This search looks for the biaxial strain in the (010) plane that brings the strain normal to the plane of In4Ag5Sn (Cm) to −1.82 % within 0.20 %. All runs use PET-MAD-S 1.6 in UPET. Only the settings -2, -1, +1 and +2 % were available for the runs.

At +2 %, the first run yields −2.33 %. So far the result is too low, and because a crystal that is stretched in a plane usually gets thinner across it, the search moves to −1 %. There the calculation gives 1.34 %. With the target bracketed by the runs at −1 % and +2 %, a setting in between, +1 %, comes next and yields −1.23 %. No available setting reaches the target of −1.82 % within the tolerance. It lies between the results for the neighbouring settings +1 % and +2 %, but neither comes close enough. The closest is +2 %, with −2.33 %, and a straight line between the two results reaches −1.82 % at about +1.5 %.

The table that follows gives every run in the sequence in which it was carried out.

| strain (%) | normal strain (%) |
|---|---|
| 2 | −2.33 |
| −1 | 1.34 |
| 1 | −1.23 |